### Identifying a crystal with a given band gap among sheets that contain gallium

The target is a band gap of 1.018 eV ± 0.030 eV. Among 10 sheets that contain gallium, candidates are calculated one by one using PBE+D3(BJ) (unnamed code). The mean nearest-neighbour distance of the candidates, known from previous calculations, is listed below.

```
candidate,form,mean nearest-neighbour distance (Å)
GaS,4 layers,2.3413
GaInSe2,"parallel, Se over In",2.5715
GaIn3Se4,2 layers,2.5871
Ga4In2SeS5,2 layers,2.4050
GaIn2Se3,single layer,2.5297
Ga3InSe4,3 layers,2.4901
Ga3In3Te4Se2,2 layers,2.6280
Ga3Te2Se,2 layers,2.5204
Li3AlGa2S6,single layer,2.3285
GaTlTeS,single layer,2.6042
```

Previous results for sheets that contain gallium establish a tendency for the band gap to be smaller where the mean nearest-neighbour distance is larger. The search makes use of this.

Initial candidate: Ga3In3Te4Se2, with 0.942 eV. The value falls short of the target. GaTlTeS, whose mean nearest-neighbour distance is smaller at 2.6042 Å, is calculated next. It gives 0.000 eV. Contrary to the rule, the result for GaTlTeS is further from the target. Mean nearest-neighbour distance therefore does not fully control the result. To bring the value up, Ga3InSe4 is next, as its mean nearest-neighbour distance is smaller (2.4901 Å). The result is 1.074 eV. A linear estimate in mean nearest-neighbour distance gives about 2.4960 Å. The best match left is Ga3Te2Se (2.5204 Å), with 1.299 eV. The rule of thumb fails for Ga3Te2Se, showing that mean nearest-neighbour distance is an incomplete guide. Further candidates are evaluated. The next candidate, GaInSe2, has a larger mean nearest-neighbour distance of 2.5715 Å, chosen because the last result was too high. Its result is 1.021 eV. With this result, the crystal matching the target of 1.018 eV is found.